Which of 10 crystals that contain phosphorus has a density of 3.0 g/cm³, within 0.1 g/cm³? We calculate the density for one candidate at a time. Each run uses r2SCAN in the unnamed code. For all candidates, the mean atomic mass is known in advance. It is listed below.

| candidate | structure | mean atomic mass (u) |
|---|---|---|
| In6SbAs3P2 | P31m | 91.4 |
| AlGaAsP3 | P3m1 | 44.1 |
| Al2Ga3P5 | R3m | 41.8 |
| GaP | wurtzite | 50.3 |
| AlGa2InP4 | P3m1 | 50.6 |
| KTi2PC | P4mm | 35.6 |
| AlP2 | P6/mmm | 29.6 |
| TiGeP2O | Cc | 39.7 |
| Li5MoP2N | P4/mmm | 23.0 |
| In4As2PN | Cm | 81.8 |

Among crystals that contain phosphorus, a higher mean atomic mass mostly goes with a higher density. This is known from earlier results. It guides the choice of candidates. First comes In4As2PN. The calculated density is 5.6 g/cm³. The result is above the target. The next candidate should have a lower mean atomic mass. We take Li5MoP2N, whose mean atomic mass is 23.0 u. It gives 3.0 g/cm³. The result is close enough to the target. This crystal is the answer.